Selection by formation energy within a set of crystals that contain magnesium

The question is which of 13 crystals that contain magnesium has a formation energy of -1.41 eV/atom, within 0.10 eV/atom. The formation energy is calculated one candidate at a time with r2SCAN in VASP.

For each candidate, the mean nearest-neighbour distance is already available from earlier calculations. These values are collected in the following table.

| candidate | structure | mean nearest-neighbour distance (Å) |
|---|---|---|
| Mg6Te5Se | Cmmm | 2.87 |
| MgAg2SiTe4 | I-4 | 2.64 |
| Mg5PbTeSe4S | Cm | 2.59 |
| MgSnP | P4/nmm | 2.54 |
| MgZn5Se3S3 | P3m1 | 2.37 |
| Mg7CdO8 | P3m1 | 1.98 |
| Mg2CdPb | F-43m | 3.17 |
| MgAlGaO4 | Imma | 1.94 |
| Mg2ZnCd5O8 | Pm | 2.06 |
| Mg2InCuSe4 | P1 | 2.50 |
| MgZnSiGeN4 | P1 | 1.84 |
| MgCd2SnS4 | P3m1 | 2.54 |
| MgBiSbO6 | P4_2nm | 2.01 |

Among crystals that contain magnesium, a larger mean nearest-neighbour distance mostly goes with a higher formation energy. The search uses this rule to choose the next candidate.

The search begins with MgSnP, which gives a formation energy of -0.30 eV/atom.

The value is above the target. The next candidate needs a smaller mean nearest-neighbour distance. MgBiSbO6 has 2.01 Å and gives -1.72 eV/atom.

The target is estimated at a mean nearest-neighbour distance of about 2.13 Å by a straight line through the last two points, and Mg2ZnCd5O8, with 2.06 Å, is the closest remaining choice. It gives -1.64 eV/atom.

The result falls short of the target. So we choose MgZn5Se3S3, whose mean nearest-neighbour distance is larger at 2.37 Å. Its result is -1.01 eV/atom.

After four runs, the screening stops without a suitable crystal. The wanted mean nearest-neighbour distance should lie between 2.06 Å and 2.37 Å, given the results and the rule that guided the search. No candidate left to try falls inside this window. The nearest value came from Mg2ZnCd5O8, with -1.64 eV/atom.